Target: an ionisation energy of 5.378 eV, within 0.100 eV, among 11 films with (11-20) faces. Candidates are calculated sequentially with PBE in Quantum ESPRESSO. For reference, the table below lists the band gap of every candidate, taken from earlier calculations.

| candidate | crystal structure | film | band gap (eV) |
|---|---|---|---|
| NaBiF4(11-20) | R-3m | 4.1 Å | 4.38 |
| SrMg2N2(11-20) | P-3m1 | 3.6 Å | 0.50 |
| CdHgAsI(11-20) | R3m | 4.6 Å | 1.97 |
| GaAl3N4(11-20) | P3m1 | 7.9 Å | 2.33 |
| Ga4CdAs4Se(11-20) | R3m | 4.1 Å | 1.66 |
| HgCdTe2(11-20) | R3m | 9.4 Å | 0.90 |
| CdS(11-20) | wurtzite | 8.4 Å | 1.82 |
| Al2Ga3AsP4(11-20) | R3m | 3.9 Å | 1.98 |
| AlBN2(11-20) | R3m | 4.3 Å | 0.89 |
| Al2In3As4P(11-20) | R3m | 8.4 Å | 1.17 |
| Ca2NF(11-20) | R-3m | 5.3 Å | 0.37 |

Earlier results for films with (11-20) faces show that those with a larger band gap mostly have a higher ionisation energy, and this guides the choice of the next candidate.

The first candidate is HgCdTe2(11-20), with a calculated ionisation energy of 5.156 eV. Too low. The next choice is Al2In3As4P(11-20), whose band gap of 1.17 eV is larger, and it yields 5.130 eV. This goes against expectation: Al2In3As4P(11-20) brings the value further from the target, so factors other than the band gap play a part. The search proceeds. Since the value is too low, Ga4CdAs4Se(11-20) is tried next because of its larger band gap of 1.66 eV. Its result is 5.324 eV. As this falls within the tolerance, the search ends with this crystal after three runs.